I search for the pressure at which the Young's modulus of BPO4 (I-4) comes to 145 GPa, accepting a deviation of 3 GPa. Each run is a PBEsol calculation in Quantum ESPRESSO. Only the following settings can be computed: 0, 4, 8 and 16 GPa.

The first run, at 0 GPa, gives 133 GPa.

I began with the setting at the end of the range. The value there is too low, so the remaining candidates all lie on one side, and I continue with 8 GPa, which gives 160 GPa.

A linear estimate from the last two runs puts the target at about 3.6 GPa. I use the nearest setting, 4 GPa, and obtain 146 GPa.

The result lies within the tolerance, and I end the search.